The aim was to find the biaxial strain in the (001) plane that brings the mean nearest-neighbour distance of CaPb3 (Cu3Au type) to 3.438 Å, within 0.005 Å. The calculations used PBEsol in VASP 6.6.1. Only the settings -3, -2, -1 and 0 % can be computed.

A first calculation at -2 % yielded 3.372 Å. So far the result is too low. It is known that stretching a crystal usually moves its atoms apart. The search therefore moves to -1 %. There the value is 3.407 Å. From the last two runs, a linear estimate puts the target at about -0.1 %. The run at the nearest setting, 0 %, yielded 3.441 Å. This lies within the tolerance of the target value. No further runs are needed.